# Ca5Ga2As6 (Pbam): finding the pressure that gives a chosen lattice parameter b

This section determines the pressure at which Ca5Ga2As6 (Pbam) attains a lattice parameter b of 13.0962 Å, with a tolerance of 0.0080 Å. All runs use r2SCAN in VASP. Only the settings 0, 0.5, 1 and 2 GPa can be computed.

At 0 GPa, the calculation yields 13.1763 Å. The value so far is too high. It is known that pressure usually shortens the lattice parameters. The next setting is therefore 0.5 GPa, on the side this points to. It gives 13.1328 Å. A linear estimate from the last two runs puts the target near 0.92 GPa. We run at 1 GPa, the closest available setting, and obtain 13.0906 Å. The tolerance is satisfied. The search therefore ends.